Biaxial strain in the (100) plane needed for a given volume per atom in AuSn4 (Ccce)

Calculations with PBE, run in VASP 6.6.1, were used to find the biaxial strain in the (100) plane that brings the volume per atom of AuSn4 (Ccce) to 25.657 Å³, allowing a deviation of 0.040 Å³. For this question the available runs cover -3.6, -2.4, -1.2 and 0 % only.

At 0 %, the starting point, the calculation yields 26.291 Å³. The value so far is too high, and since stretching a crystal usually gives it more volume, the next setting to try is −1.2 %, which gives 26.002 Å³. A straight line through the last two runs reaches the target at about −2.6 %. The nearest available setting is −2.4 %, which gives 25.655 Å³. The value is close enough to the target of 25.657 Å³, which ends the search after three runs.